## Matching a set minimum direct gap within a group of crystals that contain cadmium

Calculations with PBE0 in VASP search 8 crystals that contain cadmium for a minimum direct gap of 3.442 eV, within 0.090 eV. One candidate is calculated at a time. The geometries come from an earlier relaxation with r2SCAN.

The mean atomic mass of each candidate is already known. It is listed below.

| candidate | mean atomic mass (u) |
|---|---|
| Cd2HgTe3 (P3m1) | 134.70 |
| CdHgTeS (Pmm2) | 118.16 |
| ZnCd5SeS5 (P31m) | 72.23 |
| Sc2CdS4 (I-4) | 47.22 |
| Zn2CdS3 (I-4m2) | 56.56 |
| CdHg2Se2S (Imm2) | 117.27 |
| Zn3Cd3Te4S2 (Pm) | 92.32 |
| Cd5HgSeS5 (P31m) | 83.49 |

Earlier results for crystals that contain cadmium suggest a rule. A higher mean atomic mass mostly comes with a smaller minimum direct gap. Candidates were chosen with this in mind.

The search starts with Cd5HgSeS5. The result is 2.473 eV. The value is too low. The search moves to a lower mean atomic mass. Zn2CdS3, with 56.56 u, gives 3.436 eV. The crystal meets the condition. The search took two runs.